The question is which of 12 crystals that contain lithium has a formation energy of -1.222 eV/atom, within 0.070 eV/atom. The formation energy is calculated with PBEsol in Quantum ESPRESSO, one candidate at a time. The volume per atom of every candidate is available from previous calculations, listed below.

```
candidate    structure  volume per atom (Å³)
Li2HgGeO4       C222_1                12.592
Li8SO3           P-42m                13.946
Na3LiS4          P-6m2                20.555
K3LiI4           Pm-3m                39.293
Li2LaYCu4P4      P-3m1                15.009
Li2HSCl           Imma                18.625
LiTa2AgO6           R3                11.411
LiMnF3           P2_13                11.316
NaLiTi4O8        F-43m                10.955
CsLiTa2O6        Fm-3m                12.971
Li6I3N           P-3m1                19.270
LiGePO4            I-4                13.495
```

For crystals that contain lithium, previous results suggest that the volume per atom and the formation energy tend to rise together. So a candidate with a larger volume per atom is likely to have a higher formation energy as well.

First up is LiGePO4, with a formation energy of -1.945 eV/atom.

To bring the value up, the next candidate needs a larger volume per atom. That is Na3LiS4, with 20.555 Å³, which gives -0.862 eV/atom.

A straight line through the last two results puts the target at a volume per atom of about 18.208 Å³. Of the remaining candidates, Li2HSCl comes nearest (18.625 Å³), and it gives -1.187 eV/atom.

So this crystal is the one, found after three runs.